The aim is to find, among 11 crystals of space group Amm2 that contain germanium, one with a density of 11.468 g/cm³ (tolerance 0.300 g/cm³). Each candidate is calculated in turn with PBE in GPAW.

For guidance, the known mean atomic mass of every candidate is listed below.

```
candidate	mean atomic mass (u)
Ta2SiGe3	101
Hf2Co3Si3Ge	77
Ni2Pt4Ge3	124
Ti3CoPd2Ge3	70
HfTiGe2	93
NiPt2Ge2	119
ZrTiGe2O6	38
Zr3CoPd2Ge3	85
NbWSi2Ge2	80
NiPd5Si2Ge	80
Co2Pt4Ge3	124
```

In crystals of space group Amm2 that contain germanium, the mean atomic mass and density have mostly moved together in earlier results: a higher mean atomic mass, a higher density. That is used to pick the next candidate. The first run, for Zr3CoPd2Ge3, gives 8.381 g/cm³. The result is too low. NiPt2Ge2, whose mean atomic mass is 119 u and so higher, gives 12.697 g/cm³. From a straight-line estimate the target should lie at a mean atomic mass of about 109 u. Next is Ta2SiGe3 (101 u), giving 10.483 g/cm³. Nothing found. Going by the data collected and the rule the search follows, the window for mean atomic mass is 101 u to 119 u, and no remaining candidate sits inside it. The nearest value came from Ta2SiGe3: 10.483 g/cm³.